The aim is to identify, among 9 crystals that contain sulfur, one with a transverse speed of sound of 1.827 km/s within 0.030 km/s, and to this end the candidates are calculated one at a time with r2SCAN+D3(BJ) in GPAW 26.7.0.

For each of the candidates, the mean nearest-neighbour distance is known from previous calculations, as summarised in the table that follows.

<table>
<tr><th>candidate</th><th>structure</th><th>mean nearest-neighbour distance (Å)</th></tr>
<tr><td>ZnHg2Te2S</td><td>P3m1</td><td>2.630</td></tr>
<tr><td>Mg3HgSe2S2</td><td>P3m1</td><td>2.505</td></tr>
<tr><td>Zn4TeS3</td><td>Amm2</td><td>2.355</td></tr>
<tr><td>ZnS</td><td>zinc blende</td><td>2.317</td></tr>
<tr><td>ZnHgS2</td><td>P6_3mc</td><td>2.371</td></tr>
<tr><td>CdS</td><td>zinc blende</td><td>2.530</td></tr>
<tr><td>CdS</td><td>rock salt</td><td>2.709</td></tr>
<tr><td>LiInS2</td><td>I-42d</td><td>2.430</td></tr>
<tr><td>Zn4TeSe2S</td><td>Pm</td><td>2.405</td></tr>
</table>

Among crystals that contain sulfur, a larger mean nearest-neighbour distance has mostly gone together with a lower transverse speed of sound in earlier results, which provides a guide for the search.

The search opens with Zn4TeSe2S, for which the transverse speed of sound comes to 2.401 km/s. The result is too high, so a candidate with a larger mean nearest-neighbour distance is needed, and CdS (zinc blende), at 2.530 Å, gives 1.869 km/s. The result lies above the target, so the next candidate should have a larger mean nearest-neighbour distance. This is ZnHg2Te2S, whose mean nearest-neighbour distance is 2.630 Å, and it yields 1.317 km/s. After three runs, the search ends without a match. Taken together with the rule that guided the selection, the results so far place the wanted crystal at a mean nearest-neighbour distance between 2.530 Å and 2.630 Å, yet none of the candidates still untried falls within that interval. The closest result obtained was that of CdS (zinc blende), at 1.869 km/s.